Using GPAW 26.7.0 with r2SCAN, I searched for the biaxial strain in the (001) plane at which the density of Cs2PtI6 (Fm-3m) comes to 5.375 g/cm³, within 0.010 g/cm³. For this check, the available settings are -2.4, -1.2, 0, +1.2 and +2.4 %, so the answer has to come from one of those.

Starting point 0 %, result 5.230 g/cm³. The value so far is too low. Since stretching a crystal usually lowers its density, the next run goes to -1.2 %, which gives 5.297 g/cm³. A straight line through the last two runs reaches the target at about -2.6 %. The nearest available setting is -2.4 %, which gives 5.371 g/cm³. Close enough to the target of 5.375 g/cm³. Done after three runs.